Here I looked for the biaxial strain in the (0001) plane that gives Ti3Al (P6_3/mmc) a density of 4.261 g/cm³, allowing a deviation of 0.007 g/cm³. All runs used MACE-MPA-0 in MACE. Since the calculations can only be done at -2.25, -1.5, -0.75 and 0 %, the question really comes down to which of these settings gets closest.

At -2.25 %, the starting point, the result is 4.397 g/cm³. The current result is too high, and stretching a crystal usually lowers its density. Putting those two together, the next setting to try was -0.75 %. It gave 4.310 g/cm³. If the value changed linearly, the target would be reached near +0.09 %. So the next run is at 0 %, the nearest setting available, giving 4.266 g/cm³. That is within the tolerance, so the search stops here.